For CsRbSiI5Br (Imm2), the aim is a band gap of 1.131 eV within 0.040 eV. The thickness of a film with (010) faces is varied, and each setting is calculated with MS2 in GPAW. The crystal structures used here had been relaxed beforehand with PBEsol. The available settings for this search are 4, 7.9, 11.9 and 15.9 Å, so the answer has to be taken from these alone.

We begin at 4 Å, which yields 1.490 eV. Since the value from the first run is too high and that run already used the end of the range, every remaining candidate lies on one side. The next candidate, 11.9 Å, gives 0.795 eV. The values at 4 Å and 11.9 Å lie on opposite sides of the target, so 7.9 Å is chosen next. The result is 1.147 eV. This lies within the tolerance, which completes the search.

All runs discussed so far are summarized in the following table, listed in the sequence in which they were carried out.

```
thickness (Å)	band gap (eV)
4	1.490
11.9	0.795
7.9	1.147
```